Finding the share of N replaced by P that gives BC2N (Pmm2) a target lattice parameter b

This search asks at which share of N replaced by P the lattice parameter b of BC2N (Pmm2) reaches 2.752 Å, within 0.010 Å. PET-OMAD-S calculations in UPET answer it. The data set contains runs at 0, 33.3, 66.7 and 100 % only.

We start at 0 % and obtain 2.552 Å.

A value that is too low at the outermost setting leaves only one direction open. The search therefore tries 33.3 % next and obtains 2.663 Å.

A linear estimate from the last two runs puts the target near 60 %. We run at 66.7 %, the closest setting available, and obtain 2.759 Å.

This lies within the tolerance, so the search stops.